A scan over the biaxial strain in the (100) plane to reach a wanted density for HfO2 (Pbca)

For HfO2 (Pbca), we look for the biaxial strain in the (100) plane at which the density comes to 10.09 g/cm³ within 0.01 g/cm³. All runs use SevenNet-0 and are done in SevenNet 0.13.0. Runs can be done at -0.8, 0, +0.8 and +1.6 %, but not at any setting in between or beyond.

We start at +0.8 % and get 9.91 g/cm³. Physics helps here: stretching a crystal usually lowers its density. As the current value is too low, we move to 0 %. The result is 10.00 g/cm³.

A straight line through the last two runs reaches the target at about −0.80 %. The nearest available setting is −0.8 %, which gives 10.09 g/cm³. This result is close enough, so no further runs are needed.